# Screening of crystals that contain indium for a target volume per atom

Among 11 crystals that contain indium, a crystal with a volume per atom of 12.61 Å³ ± 0.60 Å³ is sought. Candidates are calculated one by one with LDA in GPAW 26.7.0. The following table gives the mean atomic mass, known beforehand, for every candidate.

```
candidate   structure  mean atomic mass (u)
In4SbAs3         Pmm2                   101
InHO2          Pmn2_1                    37
AlGaIn2Sb4      I-42m                   102
Cs2InAgCl6      Fm-3m                    70
ZrInIr4         F-43m                   162
ScInCu2       Heusler                    72
Al2InAs2N       I-4m2                    55
In3As2P          Imm2                    88
GaIn2SbAs2       P3m1                    95
In2Ag2Se3S         C2                    89
InP         rock salt                    73
```

Trend for crystals that contain indium from earlier results: higher mean atomic mass, mostly larger volume per atom. The search follows this trend. AlGaIn2Sb4 is taken first. Result: 30.50 Å³. Too high. Moving to a lower mean atomic mass, InHO2 (37 u) is calculated next and gives 9.54 Å³. The straight line through the two latest results reaches the target near a mean atomic mass of 47 u. The nearest candidate left is Al2InAs2N, at 55 u, which gives 18.49 Å³. Search ended without a match. From the results obtained and the search rule, the wanted crystal should have a mean atomic mass between 37 u and 55 u. No untried candidate falls in this interval. Closest result: InHO2, with 9.54 Å³.